Selection of a crystal from crystals of space group C2/m for a set formation energy

A search was made among 13 crystals of space group C2/m for a formation energy of -0.367 eV/atom, within 0.070 eV/atom, with each candidate calculated in turn using LDA in SIESTA 5.4.2.

Values of the mean nearest-neighbour distance for each candidate were available from earlier calculations and are listed in the following table.

| candidate | mean nearest-neighbour distance (Å) |
|---|---|
| B3PN2 | 1.5100 |
| VPt2Te6 | 2.6836 |
| Ge5TeSe4 | 2.7815 |
| PtSnS4 | 2.4168 |
| PtSn3Se8 | 2.6495 |
| YSc4AlIn2N8 | 2.2088 |
| Ni3Sn2Bi2 | 2.6029 |
| YAl2GaN4 | 2.0441 |
| MgCd6O7 | 2.2565 |
| VPt2S6 | 2.3591 |
| VPt2Se6 | 2.4967 |
| Si6GeSnO16 | 1.7838 |
| NiAsSe3 | 2.4241 |

Earlier work on crystals of space group C2/m had shown a general tendency for a larger mean nearest-neighbour distance to accompany a higher formation energy, and the search followed this tendency.

1. The first candidate was B3PN2, whose formation energy came out as -0.819 eV/atom.
2. Being too low, the result led to the choice of Si6GeSnO16, a crystal with a larger mean nearest-neighbour distance of 1.7838 Å, which yielded -2.858 eV/atom.
3. The result for Si6GeSnO16 moved away from the target, contrary to the rule of thumb, which showed that the mean nearest-neighbour distance was not the only factor. As the value fell short of the target, the next candidate was Ge5TeSe4, whose mean nearest-neighbour distance was larger at 2.7815 Å. The result was -0.243 eV/atom.
4. A straight line through the last two results put the target at a mean nearest-neighbour distance of about 2.7342 Å. Of the candidates left, VPt2Te6 came nearest, at 2.6836 Å, and it gave -0.260 eV/atom.
5. A linear estimate based on the last two results gave a mean nearest-neighbour distance of about 2.0674 Å. The candidate YAl2GaN4, with 2.0441 Å, was closest and resulted in -1.480 eV/atom.
6. By a linear estimate from the two latest results, the target corresponds to a mean nearest-neighbour distance of about 2.6275 Å. The closest remaining candidate, PtSn3Se8 at 2.6495 Å, yielded -0.370 eV/atom.

This result identified the crystal that had been sought, after six runs.